Which of 14 crystals of space group P6/mmm has a mean nearest-neighbour distance of 2.2369 Å, within 0.0300 Å? Candidates are calculated one by one, using SevenNet-l3i5 in SevenNet 0.13.0.

For guidance, the mean atomic mass of each candidate, already known, is tabulated below.

| candidate | mean atomic mass (u) |
|---|---|
| GdCu5 | 79 |
| Na3N | 21 |
| LaRu3Si2 | 83 |
| SmAl3Co2 | 58 |
| YH2F | 27 |
| TiAl6Co6 | 43 |
| ReSeO6 | 45 |
| NaCu2 | 50 |
| ErPt5 | 190 |
| Sn | 119 |
| AlB2 | 16 |
| LuB2 | 66 |
| CsC8 | 25 |
| YCo3NiB | 56 |

Among crystals of space group P6/mmm, a higher mean atomic mass has generally gone with a larger mean nearest-neighbour distance in earlier results, and the search is steered accordingly.

The first candidate is NaCu2, with a mean nearest-neighbour distance of 2.6269 Å. The value exceeds the target. We therefore moved to AlB2, whose mean atomic mass is lower at 16 u, and obtained 1.9534 Å. From the last two results, a linear estimate puts the target at a mean atomic mass of roughly 30 u. Among those left, YH2F is nearest with 27 u. It yielded 2.2143 Å. The result lies within tolerance of the target of 2.2369 Å, so the search closes with this crystal.